The aim is to find the strain along [001] under uniaxial stress that brings the mean nearest-neighbour distance of Zr2HfTiO8 (P-42m) to 1.9663 Å, within 0.0009 Å. This is done by a sequence of calculations with PET-OMAD-S in UPET 0.3.1. The settings open to calculation are restricted to -3, -2, -1 and 0 %.

At 0 %, the first run yields 1.9849 Å.
The value obtained so far is too high. Since stretching a crystal usually moves its atoms apart, the next run is made at −2 %, which gives 1.9719 Å.
A straight line drawn through the last two points meets the target at about −2.9 %. The next run is carried out at the nearest available setting, −3 %, with the result 1.9663 Å.
The deviation from the target of 1.9663 Å is within the tolerance, so the search stops here, after three runs in all.